At which biaxial strain in the (0001) plane does the density of Zn2NiO3 (P-3m1) reach 6.736 g/cm³, within 0.020 g/cm³? We answer this with PET-OMat-S calculations in UPET. The settings available for the runs are -3, -2, -1 and 0 %, and no others.

The search opens with a run at 0 %, which gives 6.624 g/cm³.

The value so far is too low. Since stretching a crystal usually lowers its density, we move to -2 %, which gives 6.783 g/cm³.

Following a straight line through the two latest results, the target should lie near -1.4 %. The run at -1 %, the nearest setting, gives 6.702 g/cm³.

Between the neighbouring settings -2 % and -1 % lies the target of 6.736 g/cm³, and neither result is within the tolerance. The nearest is -1 %, at 6.702 g/cm³. Linear interpolation between the two results places the target at roughly -1.4 %.

Below is the full list of runs, kept in the order in which they were done.

\begin{tabular}{lr}
\hline
strain (\%) & density (g/cm³) \\
\hline
0 & 6.624 \\
-2 & 6.783 \\
-1 & 6.702 \\
\hline
\end{tabular}